**Maximum zone-centre phonon frequency without LO shift of Ag (hcp) against biaxial strain in the (10-10) plane, aiming for a target value**

This search looks for the biaxial strain in the (10-10) plane giving Ag (hcp) a maximum zone-centre phonon frequency without LO shift of 172 cm⁻¹, with a tolerance of 2 cm⁻¹. Each run is a PBEsol calculation in VASP 6.6.1. For reference, the available settings are -1.2, 0, +1.2 and +2.4 %, and no others.

First run at 0 %: 178 cm⁻¹.
That is too high, and one run does not show which way to go, so a second run is made at +2.4 %. It gives 159 cm⁻¹.
A straight line through the last two runs reaches the target at about +0.8 %. The nearest setting available is +1.2 %, which gives 168 cm⁻¹.
Closing this one unmatched. +1.2 % is the closest result (168 cm⁻¹), but like its neighbour it sits outside the tolerance. Since 172 cm⁻¹ lies between the results for 0 % and +1.2 %, a straight-line estimate puts it at about +0.7 %.